This workflow looks for the strain along [010] under uniaxial stress that brings the density of TiTa2VC4 (C2/m) to 10.526 g/cm³, allowing a deviation of 0.010 g/cm³, and answers the question with PET-OMAD-S calculations in UPET 0.3.1. Runs are possible only at the following settings: -2.4, -1.2, 0, +1.2 and +2.4 %.

The initial run is made at -1.2 % and returns 10.464 g/cm³. It is known that stretching a crystal usually lowers its density. With the value so far too low, the workflow continues on the side this indicates and calculates -2.4 %, which yields 10.526 g/cm³. The result is within the tolerance, so the workflow accepts it and stops the search.